## A crystal with the wanted maximum zone-centre phonon frequency without LO shift among crystals of three elements

Target: a maximum zone-centre phonon frequency without LO shift of 164.24 cm⁻¹, within 20.00 cm⁻¹, among 16 crystals of three elements. Each candidate is calculated separately with PET-OMat-S+D3(BJ) in UPET. Here is the volume per atom for each candidate, taken from earlier calculations.

| candidate | volume per atom (Å³) |
|---|---|
| TiPtSi (half-Heusler) | 16.5 |
| Al5CuS8 (F-43m) | 17.3 |
| Ga3InSe4 (Cm) | 25.7 |
| ZnCdCl4 (C2/m) | 23.2 |
| Al6GaP7 (I-4m2) | 20.2 |
| Gd2SO2 (P-3m1) | 16.9 |
| Zn3CdO4 (P-4m2) | 13.1 |
| Al4As3P (P-43m) | 22.1 |
| InCuO2 (R-3m) | 13.9 |
| AlIn4As5 (I-4m2) | 27.3 |
| Cd4Te3Se (P-43m) | 33.2 |
| MgZnSe2 (P6_3mc) | 24.3 |
| K2CuCl4 (P4/mmm) | 28.4 |
| Mg6TeS5 (C2) | 23.7 |
| Al3As2P (P3m1) | 21.9 |
| MgMn2O8 (P-3m1) | 14.1 |

Among crystals of three elements, a larger volume per atom has mostly gone with a lower maximum zone-centre phonon frequency without LO shift in earlier results, so the search uses that as a guide.

Gd2SO2 goes first and comes out at 430.16 cm⁻¹. That's too high, so next is a crystal with a larger volume per atom: MgZnSe2, at 24.3 Å³. It gives 334.39 cm⁻¹. Too high. Going to a larger volume per atom, I picked K2CuCl4 (28.4 Å³), which gives 293.33 cm⁻¹. The result is above the target, so the next candidate should have a larger volume per atom. Cd4Te3Se has 33.2 Å³ and comes out at 166.72 cm⁻¹. That is the one. Finished after four runs.